Among 14 crystals that contain lead, the aim is a bulk modulus of 80.05 GPa (tolerance 7.00 GPa). Candidates are calculated one by one using PET-OMAD-S in UPET 0.3.1. Earlier calculations give the mean nearest-neighbour distance of each candidate:

```
candidate,structure,mean nearest-neighbour distance (Å)
InRuPb,Imma,2.7803
Ge7Pb3,R3m,2.5716
Si4GePbN8,R3m,1.8855
BaPb2,CdI2 type,3.2315
Ge2Pb,P-3m1,2.5386
SiGeSnPb5,P222,2.7799
MgPb3Se4,Pm-3m,2.9929
GeSn2Pb4C,P-4m2,2.6549
TlPbI3,cubic perovskite,3.3415
HfPbO3,cubic perovskite,2.2248
Sc3PbSe4,Pm-3m,2.8027
V10SiPbB4,I422,2.1802
SrPb2,CdI2 type,3.1846
Ca2Pb,antifluorite,3.2593
```

Among crystals that contain lead, previous calculations indicate that those with a larger mean nearest-neighbour distance tend to have a lower bulk modulus. The search uses this trend.

First, MgPb3Se4 is calculated, yielding 50.84 GPa. The value is too low. Next comes Sc3PbSe4, with a smaller mean nearest-neighbour distance of 2.8027 Å, giving 75.34 GPa. With the target of 80.05 GPa met, this crystal is the one sought, found after two runs.